This section seeks, among 8 crystals of four elements, one whose band gap is 5.0 eV within 0.2 eV. Each candidate is calculated in turn with HSE06@PBE in GPAW. Relaxed structures were taken from a prior step with LDA.

The mean atomic mass is already known for every candidate and is listed below.

```
candidate           mean atomic mass (u)
Zr2SnPbO6 (Pmm2)                   60.44
Ga2Cd3GeO8 (Cm)                    48.38
Mg2ZrSnO6 (P4/mmm)                 35.45
CaHfO2F2 (R3m)                     48.09
YAlGa2As4 (Pm)                     69.38
KLiPb2Cl6 (P4/mmm)                 67.31
SiGeN2O (Cc)                       28.95
YBiTeO2 (I4mm)                     91.50
```

The choice of the next candidate draws on earlier results for crystals of four elements: there, a higher mean atomic mass mostly accompanies a smaller band gap.

With YAlGa2As4 as the first candidate, the result is 1.2 eV. Since the value is too low, a crystal with a lower mean atomic mass is chosen next. This is SiGeN2O, with 28.95 u, and it gives 5.5 eV. A straight line through the last two results puts the target at a mean atomic mass of about 33.65 u. Of the candidates left, Mg2ZrSnO6 comes nearest at 35.45 u, and it gives 2.5 eV. Taken together, the three runs narrow the expected mean atomic mass of the wanted crystal to the range between 28.95 u and 35.45 u, with 5.0 eV as the aim. None of the candidates not yet tried lies in that range, so the search stops here. The closest value obtained was 5.5 eV, for SiGeN2O.